MACE-MPA-0 calculations in MACE, one candidate at a time, are used to find which of 12 crystals that contain molybdenum has a volume per atom of 9.022 Å³ to within 0.300 Å³. The mean atomic mass is already known for every candidate:

| candidate | structure | mean atomic mass (u) |
|---|---|---|
| MnMoP2 | P-3m1 | 53.21 |
| V4MoN5 | R-3m | 36.98 |
| W3Mo5N8 | P-6m2 | 71.46 |
| In2Fe3Mo3 | R-3m | 85.63 |
| MnMoAsP | P3m1 | 64.20 |
| Hf3MoSi4 | Pm | 92.97 |
| Ru2MoSi6 | I4/mmm | 51.84 |
| CrMo7N8 | Pmm2 | 52.23 |
| TiTaWMo | Pmmn | 127.15 |
| IrMoGe2 | P2_1 | 108.36 |
| W6Mo | C2/m | 171.28 |
| Fe3Mo3N | Fd-3m | 67.06 |

In earlier results for crystals that contain molybdenum, mean atomic mass and volume per atom mostly rise together: a higher mean atomic mass goes with a larger volume per atom. The next candidate is chosen on that basis.

First candidate: Fe3Mo3N, volume per atom 12.006 Å³. Too high. V4MoN5, whose mean atomic mass is 36.98 u, is lower in mean atomic mass and gives 8.907 Å³. The search ends with V4MoN5 at 8.907 Å³. Target 9.022 Å³, two runs in total.